The task is to find, among 14 crystals of three elements, one with a mean nearest-neighbour distance of 2.715 Å, to within 0.030 Å. Each candidate needs its own PBEsol calculation in VASP. Here is the known mean atomic mass of each candidate.

| candidate | structure | mean atomic mass (u) |
|---|---|---|
| FeCoNi | Pmm2 | 57.82 |
| Ge3SnSe4 | R3m | 81.56 |
| Ti3WO8 | Cmmm | 37.95 |
| Al7GaN8 | Cmmm | 23.17 |
| Sc2AsN | P3m1 | 44.71 |
| Cr3GaN | Pm-3m | 47.94 |
| MnInCo | half-Heusler | 76.23 |
| Fe3Co3O8 | R-3m | 33.74 |
| MnFeB | P4/nbm | 40.53 |
| ZnCr3N | Pm-3m | 47.08 |
| GaH2F | P4/mmm | 22.68 |
| Ti3SnTe8 | P-4 | 106.93 |
| TaPdSi | Pnma | 105.15 |
| Ti3AlN4 | P-43m | 28.33 |

We pick candidates with a simple rule that holds for crystals of three elements: a higher mean atomic mass usually comes with a larger mean nearest-neighbour distance. First you compute TaPdSi and get 2.484 Å. Since the value falls short of the target, Ti3SnTe8 comes next, with a higher mean atomic mass of 106.93 u. It gives 2.714 Å. That matches the target of 2.715 Å, and the search ends after two runs.